Matching a wanted volume per atom within crystals that contain oxygen

Among 15 crystals that contain oxygen, one with a volume per atom of 9.06 Å³, within 0.30 Å³, is sought. Calculations use r2SCAN in the unnamed code, for one candidate at a time.

The known mean atomic mass of the candidates is as follows.

| candidate | structure | mean atomic mass (u) |
|---|---|---|
| AlGaCO | R3m | 31 |
| Ba3As2O8 | R-3m | 53 |
| BiVO4 | Cmmm | 54 |
| Nb2MoO8 | Cmm2 | 37 |
| MgCd7O8 | P3m1 | 59 |
| La2ScAlO6 | R-3 | 45 |
| Al2O3 | R-3 | 20 |
| WSiO4 | I4_1md | 46 |
| NaLiCu2O2 | Immm | 32 |
| Cs2Ag2SiGeO6 | C2 | 57 |
| MgHfTa2O8 | P2 | 58 |
| TaVO5 | P2_1/m | 45 |
| Si3GeO8 | P2/m | 24 |
| LuVO4 | I4_1/amd | 48 |
| Na2Be2O3 | P2_1/c | 16 |

Among crystals that contain oxygen, earlier results link a higher mean atomic mass to a larger volume per atom in most cases. This guides the search. TaVO5 is calculated first. It gives 12.89 Å³. The value exceeds the target. A lower mean atomic mass is called for. Al2O3 has 20 u and gives 8.92 Å³. This meets the target of 9.06 Å³, so the search ends here.